**Finding the share of Se replaced by S that gives ZrSe2 (single layer) a chosen band gap**

Problem: find the share of Se replaced by S for which the calculated band gap of ZrSe2 (single layer) lies within 0.1 eV of 1.4 eV. Method: GLLB-SC, in GPAW. These calculations start from structures that had already been relaxed with PBEsol. Only the following settings are available for runs: 0, 33.3, 66.7, 83.3 and 100 %.

We begin at 100 % and obtain 2.3 eV.

The result at the extreme setting exceeds the target, which leaves settings on a single side. Of these, 83.3 % is the next to run, and it returns 2.0 eV.

Still short of the target, we go on in the same direction to 66.7 %, which yields 1.8 eV.

If the value changes linearly, the target lies at about 34 %. So we take 33.3 %, the nearest setting, and find 1.4 eV.

We have reached the target of 1.4 eV within the tolerance, which ends the search.